For InN (wurtzite), the aim is to locate the share of In replaced by Pb at which the lattice parameter c equals 5.7990 Å within 0.0090 Å. The runs below were done with PET-OMat-S in UPET. Calculations for this entry are available only at 0, 5.56, 12.5 and 25 %.

The search begins at 25 %, where the result is 5.9641 Å. Too high at the extreme setting, so the next run moves inward. At 12.5 % the result is 5.8655 Å.

By a linear estimate from the last two runs, the target should lie near 4.1 %. Using the closest available setting, 5.56 %, gives 5.8257 Å. A straight line through the last two runs reaches the target at about 0.9 %. The nearest available setting is 0 %, which gives 5.7938 Å. The value is close enough to the target of 5.7990 Å, which ends the search after four runs.